The question is which of 15 crystals that contain scandium has a mean nearest-neighbour distance of 2.05 Å, within 0.03 Å. The mean nearest-neighbour distance is calculated for one candidate at a time with PBE in VASP 6.6.1.

Each candidate's mean atomic mass, known beforehand, appears in the table below.

\begin{tabular}{lr}
\hline
candidate & mean atomic mass (u) \\
\hline
Sc3NiBC3 (Cm) & 30 \\
YScAlInO6 (R3) & 37 \\
ScPdIr (Imma) & 115 \\
Sc6AlGaN8 (Pmm2) & 30 \\
Sc3Ta3Cd2 (P-4m2) & 113 \\
Sc5In2N7 (R-3m) & 39 \\
ScH2F (P4/mmm) & 16 \\
Sc2GaInO6 (P-3m1) & 37 \\
La2ScGaO6 (P4/mmm) & 49 \\
Sc2TeO2 (I4/mmm) & 50 \\
LuScGe2O7 (C2) & 43 \\
Sc2ZrPbO6 (R32) & 48 \\
Sc6In2CN (Fm-3m) & 53 \\
YSc4GaIn2N8 (Immm) & 43 \\
LaScPbO4 (I4mm) & 65 \\
\hline
\end{tabular}

For crystals that contain scandium, earlier results point to a link: a higher mean atomic mass usually comes with a larger mean nearest-neighbour distance. The search uses this as a guide. First in line is Sc3NiBC3, whose mean nearest-neighbour distance is 1.89 Å. Too low. Next comes LuScGe2O7, whose mean atomic mass is higher, at 43 u, and its result is 1.84 Å. Contrary to expectation, the value for LuScGe2O7 is further from the target, showing that the mean atomic mass is not the only factor. The search continues from here. Since the result is below the target, the next candidate has a higher mean atomic mass. The choice is Sc6In2CN (53 u), which gives 2.44 Å. Drawing a straight line through the two latest results gives a mean atomic mass of about 46 u. Among the remaining crystals, Sc2ZrPbO6 (48 u) is nearest, with a result of 2.07 Å. Its value matches the target of 2.05 Å within the tolerance, so the search ends here.